The task was to determine the pressure that brings the density of WMoO6 (P4/mmm) to 5.8 g/cm³ within 0.1 g/cm³. I used MACE-MPA-0 in MACE for this. As it stands, we can compute results at 0, 4, 8 and 16 GPa and at no other settings.

I began at 0 GPa, which gave 5.4 g/cm³. It is known that pressure raises the density. As the value was too low, the next run used 8 GPa, and the result was 5.6 g/cm³. A linear estimate based on the last two runs gives about 16.0 GPa, so I took the nearest available setting, 16 GPa. It gave 5.8 g/cm³. The target is therefore reached at 16 GPa, where the value is 5.8 g/cm³. This required three runs.